### Finding the thickness of a film with (110) faces that gives SrF2 (fluorite) a chosen ionisation energy

Using PBEsol in Quantum ESPRESSO 7.5, we look for the thickness of a film with (110) faces at which SrF2 (fluorite) has an ionisation energy of 7.102 eV, give or take 0.030 eV. The available settings are 4.1, 8.2, 12.2 and 16.3 Å. Calculations at any other setting cannot be requested.

The first run, at 16.3 Å, gives 6.518 eV. Since the first run already sat at one end of the range and fell short, the search can only continue in one direction. The next run uses 12.2 Å and returns 6.529 eV. Still short of the target after a step in the right direction, we go on to 4.1 Å. The result is 7.085 eV. This meets the target within the tolerance, and the search is complete after three runs.